Target: density of Mg3Hg2SeS4 (R3m) at 4.59 g/cm³ ± 0.01 g/cm³. Variable: biaxial strain in the (0001) plane. Method PBEsol, program VASP 6.6.1. Runs are available only at -2, -1, 0, +1 and +2 %.

At 0 %: 4.64 g/cm³. The result is too high, and stretching a crystal usually lowers its density. That points to +2 %, which was run next and gives 4.55 g/cm³. From a linear fit to the last two runs, target near +1.1 %. Closest setting +1 % gives 4.59 g/cm³. This is within the tolerance around the target of 4.59 g/cm³, so the search ends here after three runs.